### Step by step: screening sheets that contain sulfur for their effective electron mass

We want to find, among 13 sheets that contain sulfur, a crystal with an effective electron mass of 0.21 mₑ, allowing 0.02 mₑ either way. The effective electron mass is calculated for one candidate after another with r2SCAN in GPAW.

The following table collects the band gap of each candidate from earlier calculations.

| candidate | band gap (eV) |
|---|---|
| Ga8Se5S3 | 2.581 |
| Ga4Se3S | 2.485 |
| ScSbS3 | 1.663 |
| Ga2In2SeS3 | 2.294 |
| Al3GaIn4Se2S6 | 2.489 |
| Al8Te4SeS3 | 1.587 |
| Zr2PtSe2S4 | 1.407 |
| W2Mo2Te4SeS3 | 1.205 |
| HfSn3S8 | 1.192 |
| Pb4TeSeS2 | 1.573 |
| W2MoTe2Se2S2 | 1.484 |
| Al4Te2SeS | 1.742 |
| PdS2 | 1.379 |

Among sheets that contain sulfur, earlier results show that the effective electron mass is mostly smaller when the band gap is larger. This guides our choice of candidate. First up is Al8Te4SeS3, for which we obtain 0.46 mₑ. Too high. The next candidate should have a larger band gap, so we take Ga2In2SeS3, at 2.294 eV, and get 0.22 mₑ. This lies within the tolerance, so the search ends with this crystal.